At what strain along [0001] under uniaxial stress does the volume per atom of SiGe3 (P-6m2) reach 22.207 Å³, to within 0.030 Å³? This is answered with a series of PET-OMAD-S calculations in UPET 0.3.1. Runs are possible at -2, -1, 0, +1 and +2 % and at no other setting.

The first run, at 0 %, gives 21.990 Å³. Because stretching a crystal usually gives it more volume and the current value is too low, the workflow selects +1 % as the next setting. It returns 22.130 Å³. The last two runs, joined by a straight line, point to about +1.6 %. Running at the nearest available setting, +2 %, gives 22.269 Å³. No setting meets the tolerance. The target of 22.207 Å³ lies between the results for the neighbouring settings +1 % and +2 %, but neither is close enough. The nearer is +2 %, at 22.269 Å³. A straight line between the two results reaches the target at about +1.6 %.